The strain along [0001] under uniaxial stress that gives Ga2AsP (R3m) a chosen maximum zone-centre phonon frequency without LO shift

Runs with MACE-MPA-0 in MACE 0.3.16 determine the strain along [0001] under uniaxial stress at which Ga2AsP (R3m) has a maximum zone-centre phonon frequency without LO shift of 328 cm⁻¹, within 1 cm⁻¹. Only the settings -1.5, 0, +1.5 and +3 % are available for this search.

A first run at 0 % returns 335 cm⁻¹. The result lies above the target. A second run at −1.5 % shows the direction and gives 342 cm⁻¹. The last two runs, joined by a straight line, point to about +1.5 %. The search takes +1.5 %, the nearest available, and obtains 328 cm⁻¹. This lies within the tolerance, so the search stops here.